The share of Se replaced by S at which the band gap of In2CdSe4 (I-4) attains 1.08 eV, within 0.03 eV, was located by means of PBEsol calculations in VASP. Runs are available at 0, 25, 50, 75 and 100 % and at no other settings.

We began at 0 %, which yielded 0.85 eV.

An extreme setting was used for the first run, and its value fell short of the target. The remaining candidates therefore all lay to one side of it. Moving to 50 % gave 1.07 eV.

With this value inside the tolerance, the search was concluded.